# The volume per atom of Ti4ZnPbN2 (P-6m2) as a function of biaxial strain in the (0001) plane

This brief looks for the biaxial strain in the (0001) plane at which Ti4ZnPbN2 (P-6m2) has a volume per atom of 13.631 Å³, to within 0.020 Å³. The calculations use PBEsol and are run with the unnamed code. For reference, the available settings are -0.8, 0, +0.8 and +1.6 %, and no others.

Starting at 0 %, the calculation gives 13.762 Å³. So far the result is too high, and stretching a crystal usually gives it more volume. The search therefore continues with −0.8 %, and the value becomes 13.642 Å³. With this, the target of 13.631 Å³ is reached within the tolerance, and no further runs are needed.